For Si2GeSnO8 (Pm), the strain along [001] under uniaxial stress giving a minimum direct gap of 5.012 eV within 0.005 eV is located by calculations with PBE0@PBE in GPAW 26.7.0. The geometries used here had been relaxed with r2SCAN. Calculations are available only at the following settings: 0, +0.8, +1.6 and +2.4 %.

The first run, at 0 %, gives 5.044 eV. The first run used the extreme setting at one end of the available range, and its value was already too high. Only settings on one side of it could therefore bring the value down, and the next run used +0.8 %, which gave 5.009 eV. The result agrees with the target of 5.012 eV within the tolerance, so no further runs were made. An interpolation between runs places exactly 5.012 eV at about +0.731 %.